**Selection of a crystal by elastic constant C12 from crystals with the cubic Laves structure**

One candidate at a time, PBEsol calculations in VASP give the elastic constant C12 of 13 crystals with the cubic Laves structure, until one reaches 76 GPa within 6 GPa.

Earlier calculations give the mean nearest-neighbour distance of each candidate, listed below.

| candidate | mean nearest-neighbour distance (Å) |
|---|---|
| NaCu2 | 2.664 |
| BaAl2 | 3.138 |
| V2W | 2.589 |
| ZrV2 | 2.713 |
| BaRh2 | 2.902 |
| CaPt2 | 2.843 |
| BaPd2 | 2.954 |
| LaIr2 | 2.857 |
| LaAl2 | 3.014 |
| ZrFe2 | 2.587 |
| HfCd2 | 2.936 |
| LaRu2 | 2.841 |
| TiMo2 | 2.744 |

The choice is guided by earlier results for crystals with the cubic Laves structure: where the mean nearest-neighbour distance is larger, the elastic constant C12 is mostly lower.

The elastic constant C12 of LaIr2, the first candidate, comes out as 159 GPa.

The result is too high. Next is BaAl2, whose mean nearest-neighbour distance is larger (3.138 Å), giving 25 GPa.

A straight line through the last two points meets the target at a mean nearest-neighbour distance of about 3.031 Å, so LaAl2 (3.014 Å) is next. It gives 34 GPa.

Since the value falls short of the target, BaRh2 follows, with a smaller mean nearest-neighbour distance (2.902 Å) and a result of 96 GPa.

A linear estimate from the last two results gives a mean nearest-neighbour distance of about 2.938 Å. The closest remaining candidate, HfCd2 at 2.936 Å, yields 74 GPa.

This is within tolerance of the target, 76 GPa, so this crystal is the one sought. The search took five runs.